## Tuning the lattice parameter c of ZrS2 (CdI2 type) by share of S replaced by Se

The aim is to find the share of S replaced by Se at which ZrS2 (CdI2 type) has a lattice parameter c of 5.84 Å to within 0.02 Å. Each run is an rVV10 calculation in the unnamed code. The accessible settings are limited to 0, 16.7, 50, 83.3 and 100 %.

The search begins at 50 %, with a result of 6.05 Å. The value is too high, but a single point gives no direction. At 0 % the result is 5.83 Å. That matches the target of 5.84 Å within the tolerance, and the search stops here.